Calculations with r2SCAN in VASP were used to find the thickness of a film with (010) faces giving TiGe2 (Immm) a work function of 4.23 eV, within 0.02 eV. These calculations used structures relaxed previously with PBEsol. Only the settings 3.5, 5.3, 7 and 8.8 Å were available for the runs.

A first run at 5.3 Å gave 4.28 eV. Too high so far. One run alone could not show the direction, and a second was made at 8.8 Å, with 4.22 eV. That met the target of 4.23 eV within the tolerance, so the search stopped.